The question here is which of 15 crystals of space group P2/m has a volume per atom of 11.750 Å³, within 0.600 Å³. The volume per atom was calculated with MACE-MPA-0 in MACE, for one candidate at a time. Before the search, the mean atomic mass of each candidate was already available. It is listed below.

| candidate | mean atomic mass (u) |
|---|---|
| Ni5Pd3 | 77 |
| Fe3Co2Ni | 57 |
| HfTa2NbN4 | 86 |
| Pb4TeSeO2 | 133 |
| Si5Sn | 43 |
| Ta2VMn | 117 |
| Mg6SO5 | 21 |
| HfSi2SnO8 | 40 |
| ZnGaS2Cl | 47 |
| ZrSi3O8 | 25 |
| NiPtRu2 | 114 |
| LiZnGa2 | 53 |
| YSc4GaN6 | 35 |
| ZrTiCr2N4 | 37 |
| ZnCdPb6Se8 | 128 |

In earlier results for crystals of space group P2/m, the mean atomic mass and the volume per atom mostly rise together, so that a higher mean atomic mass goes with a larger volume per atom. We use this to pick candidates.

The search begins with ZrSi3O8. Its volume per atom is 9.225 Å³. Since the result is too low, we moved to a higher mean atomic mass and calculated Si5Sn (43 u), obtaining 22.659 Å³. Too high a value calls for a lower mean atomic mass. The next candidate is YSc4GaN6, at 35 u, and it gives 11.829 Å³. This crystal is the one we were looking for, and the search ends here.